**A crystal with a set density, sought among crystals of three elements**

We look among 12 crystals of three elements for one with a density of 4.4 g/cm³, within 0.2 g/cm³. The candidates are calculated one after the other with PBE+D3(BJ), using VASP 6.6.1.

For each candidate we already know the mean atomic mass, as listed below.

```
candidate  structure  mean atomic mass (u)
CdZnS2          P3m1                    60
Nb3WSe8         Imm2                    91
SnSeS             Pm                    77
AlB3Sb4         C2/m                    68
CdPtSb3         I4mm                   135
ZrSn3S8         P2/m                    59
Zn2AsI           R3m                    83
Mo2Se3S         C2/m                    77
W4Te7Se           Pm                   142
Sb2CO5          Imm2                    42
Re4Se3S5          Cm                    95
SiSeS           Pbcm                    46
```

Among crystals of three elements, a higher mean atomic mass has mostly gone together with a higher density in earlier results, and this is used to choose among the candidates. The first candidate is CdPtSb3, whose density comes out as 9.8 g/cm³. That is too high, so the next candidate is a crystal with a lower mean atomic mass: ZrSn3S8, whose mean atomic mass is 59 u. It gives 4.3 g/cm³. This is the crystal that was sought, so the search stops after two runs.